### Searching crystals of space group C2/m that contain sulfur for a given Debye temperature

This section searches 11 crystals of space group C2/m that contain sulfur for a Debye temperature of 212 K, with a tolerance of 8 K. The calculations use PET-OMat-S in UPET and proceed candidate by candidate. For each candidate, the mean atomic mass is known in advance, as listed below.

| candidate | mean atomic mass (u) |
|---|---|
| Cs3La2LuS6 | 86.99 |
| Cd4Te2SeS | 101.98 |
| MnGeS2 | 47.92 |
| Sn2Pb3Se2S3 | 111.31 |
| Al2NiS4 | 34.41 |
| NaFeS2O8 | 22.58 |
| Mg3Te2S | 60.03 |
| Cd5PbS6 | 80.13 |
| Ge6Te2Se3S | 80.00 |
| MgMnS2 | 35.84 |
| PtSn3Se4S4 | 82.94 |

Among crystals of space group C2/m that contain sulfur, a higher mean atomic mass has in earlier results mostly gone together with a lower Debye temperature. The search draws on this tendency. Starting with NaFeS2O8, we obtain 429 K. The result exceeds the target. We therefore turn to Cs3La2LuS6, whose mean atomic mass of 86.99 u is higher. Its value is 227 K. This is too high, so a crystal with a higher mean atomic mass comes next. It is Cd4Te2SeS, with a mean atomic mass of 101.98 u, and it gives 207 K. The tolerance is satisfied. The search ends with this crystal.